Calculations with PBEsol in SIESTA serve to establish the strain along [1-100] under uniaxial stress at which AlGaO3 (R3c) attains a band gap of 3.830 eV, within 0.004 eV. The available runs are restricted to the settings -1, -0.5, 0, +0.5 and +1 %.

At +1 %, the first run yields 3.799 eV. Because the initial run was made at the extreme setting and its value was too low, the search could continue in one direction only. At 0 % the value is 3.861 eV. A linear estimate from the last two runs places the target near +0.50 %. The closest setting available, +0.5 %, yields 3.829 eV. The result agrees with the target of 3.830 eV within the tolerance, so no further run is needed.

Listed in chronological order, the runs were as follows.

| strain (%) | band gap (eV) |
|---|---|
| 1 | 3.799 |
| 0 | 3.861 |
| 0.5 | 3.829 |